# Tuning the mean nearest-neighbour distance of CrAlW2N2 (P4mm) by biaxial strain in the (001) plane

Using VASP with PBEsol, we search for the biaxial strain in the (001) plane giving CrAlW2N2 (P4mm) a mean nearest-neighbour distance of 2.160 Å, within 0.001 Å. Any run has to use one of -1.5, -1, -0.5 and 0 %.

The first run, at 0 %, gives 2.163 Å. The value so far is too high. Since stretching a crystal usually moves its atoms apart, the next run uses −1 %, which gives 2.157 Å. From a straight line through the two latest results, the target should lie near −0.50 %. The closest setting, −0.5 %, gives 2.160 Å. Since this falls within the tolerance, no further run is needed.